For TaSe5 (Cmcm), we seek the biaxial strain in the (100) plane that yields a density of 6.507 g/cm³ to within 0.010 g/cm³, by means of r2SCAN+D3(BJ) calculations in the unnamed plane-wave code. The settings considered here are limited to -1, -0.5, 0, +0.5 and +1 %.

An initial run at 0 % yields 6.448 g/cm³. The result to date is too low. It is established that stretching a crystal usually lowers its density, so the search continues with -0.5 %, for which a value of 6.500 g/cm³ is obtained. Agreement with 6.507 g/cm³ is thus achieved within the tolerance, concluding the search after two runs.